Adjusting strain along [0001] under uniaxial stress to reach a target volume per atom for Li3Nd2Ag (R-3m)

Calculations with PET-OMat-S in UPET are used to find the strain along [0001] under uniaxial stress that gives Li3Nd2Ag (R-3m) a volume per atom of 23.254 Å³, with a tolerance of 0.020 Å³. Runs are available at 0, +1, +2 and +3 % and at no intermediate or further settings.

The run at 0 % is the first and gives 23.151 Å³. It is known that stretching a crystal usually gives it more volume. With the current value too low, this points to +2 % as the next setting. The run gave 23.370 Å³. From the last two runs, a linear estimate gives roughly +0.9 %. The next run is therefore at +1 %, the nearest possible setting, and gives 23.262 Å³. This is sufficiently close to the target of 23.254 Å³, so the search ends after three runs.